### Tuning the band gap of MnS (Cmc2_1) by strain along [100] under uniaxial stress

At which strain along [100] under uniaxial stress does MnS (Cmc2_1) have a band gap of 1.40 eV, to within 0.01 eV? We address this with PBE calculations in VASP 6.6.1. Calculations could be carried out at -2.25, -1.5, -0.75 and 0 % and at no other settings.

The starting point is -2.25 %. It gives 1.37 eV.

Since the first setting lies at one end of the range, a result that is too low leaves only one side open. The search moves to -0.75 %. This run gives 1.43 eV.

A straight line through the last two runs reaches the target at about -1.50 %. The nearest available setting is -1.5 %. It gives 1.40 eV.

The result is within the tolerance. No further runs are needed.

The following table repeats each run from the text above in sequence.

```
strain (%)  band gap (eV)
-2.25                1.37
-0.75                1.43
-1.5                 1.40
```